Which of the films with (11-20) faces that contain phosphorus has the wanted surface energy

Using PET-OMat-S+D3(BJ) in UPET, we calculate the surface energy of 15 films with (11-20) faces that contain phosphorus one by one until a value of 0.826 J/m², within 0.020 J/m², is found.

For each candidate, the mean nearest-neighbour distance is already known from earlier calculations, and we list it below.

| candidate | crystal structure | film | mean nearest-neighbour distance (Å) |
|---|---|---|---|
| Al2AsP(11-20) | R3m | 7.9 Å | 2.3610 |
| InBSbP(11-20) | P3m1 | 7.8 Å | 2.1597 |
| Al2Ga2InP5(11-20) | R3m | 7.8 Å | 2.3586 |
| Al2InP3(11-20) | P3m1 | 8.0 Å | 2.3665 |
| In2AsP(11-20) | R3m | 8.6 Å | 2.5685 |
| Al5As2P3(11-20) | R3m | 3.9 Å | 2.3379 |
| AlInAsP(11-20) | R3m | 6.1 Å | 2.4329 |
| In3SbP2(11-20) | P3m1 | 6.6 Å | 2.6034 |
| Al3In2AsP4(11-20) | R3m | 8.0 Å | 2.3871 |
| Al2GaAsP2(11-20) | P3m1 | 7.8 Å | 2.3537 |
| Al2PN(11-20) | R3m | 5.2 Å | 1.9704 |
| In3As2P(11-20) | P3m1 | 6.5 Å | 2.5997 |
| AlTlAsP(11-20) | P3m1 | 6.2 Å | 2.4498 |
| Hf2P2S(11-20) | P-3m1 | 5.6 Å | 2.4170 |
| In5SbP4(11-20) | R3m | 8.5 Å | 2.5742 |

We know from earlier results that, within films with (11-20) faces that contain phosphorus, a larger mean nearest-neighbour distance usually comes with a lower surface energy, and we let this guide the choice. Our first calculation is for Al2InP3(11-20), and the result is 0.970 J/m². We are above the target, so a crystal with a larger mean nearest-neighbour distance comes next. For In2AsP(11-20), with 2.5685 Å, the value is 0.704 J/m². Drawing a straight line through the last two results, we expect the target near a mean nearest-neighbour distance of 2.4759 Å. The closest remaining candidate is AlTlAsP(11-20) (2.4498 Å), which yields 0.617 J/m². For AlTlAsP(11-20) the value has moved the wrong way, although the mean nearest-neighbour distance suggested otherwise. This is a reminder that the mean nearest-neighbour distance is only a rough guide, and the search continues. Since the value is too low, we choose Al3In2AsP4(11-20), which has a smaller mean nearest-neighbour distance of 2.3871 Å. The calculation yields 0.915 J/m². A linear estimate based on the last two points places the target at a mean nearest-neighbour distance of roughly 2.4058 Å. We therefore calculate Hf2P2S(11-20), whose mean nearest-neighbour distance of 2.4170 Å is closest, and obtain 1.078 J/m². Here the rule of thumb fails, since Hf2P2S(11-20) lies further from the target than before. Other factors besides the mean nearest-neighbour distance play a part, and the search continues. Since the value is too high, we choose AlInAsP(11-20), which has a larger mean nearest-neighbour distance of 2.4329 Å. The calculation yields 0.812 J/m². This crystal therefore meets the target of 0.826 J/m² within the tolerance, and the search ends after six runs.